# A target formation energy among crystals of space group Cmmm that contain arsenic

Using PBEsol in GPAW, candidates from 11 crystals of space group Cmmm that contain arsenic are calculated one after the other until one has a formation energy within 0.070 eV/atom of −0.720 eV/atom.

Known volumes per atom of the candidates, taken from earlier calculations:

| candidate | volume per atom (Å³) |
|---|---|
| NaAsF4 | 14.4 |
| TaAsO4 | 12.0 |
| AlAsS4 | 19.0 |
| Ce2GaSb4As | 23.6 |
| BaSrPd4As4 | 20.1 |
| AuAsF4 | 16.4 |
| AgAsF4 | 15.7 |
| NbAsF | 16.7 |
| TlAsI4 | 40.5 |
| TaWAs4 | 16.1 |
| InAsF4 | 18.1 |

Among crystals of space group Cmmm that contain arsenic, a larger volume per atom has mostly gone with a higher formation energy in earlier results, so the choice is made with that in mind. For NaAsF4, the first candidate, the calculated formation energy is −2.217 eV/atom. The result lies below the target, so the search moves to a larger volume per atom. Ce2GaSb4As, at 23.6 Å³, gives −0.597 eV/atom. A linear estimate from the last two results places the target near a volume per atom of 22.9 Å³. The closest remaining candidate is BaSrPd4As4 (20.1 Å³), which gives −0.769 eV/atom. That matches the target within tolerance, and the search ends with this crystal.